At which strain along [001] under uniaxial stress does the minimum optical phonon frequency of ScCuTeS (Pmm2) reach 71 cm⁻¹, within 1 cm⁻¹? Calculations with PBEsol in CP2K answer this. Only a discrete set of settings can be examined here, namely -3, -2, -1 and 0 %.

We begin at 0 % and obtain 86 cm⁻¹. A value that is too high at the very edge of the range leaves only one side to search. Of the settings on that side, −2 % comes next. It gives 76 cm⁻¹. The last two runs, joined by a straight line, point to roughly −3.0 %. At −3 %, the nearest available setting, the result is 71 cm⁻¹. This is close enough to the target, and no further run is needed.

All runs discussed so far are collected in the following table, in the order in which they were carried out.

<table>
<tr><th>strain (%)</th><th>min. optical phonon at Γ (cm⁻¹)</th></tr>
<tr><td>0</td><td>86</td></tr>
<tr><td>−2</td><td>76</td></tr>
<tr><td>−3</td><td>71</td></tr>
</table>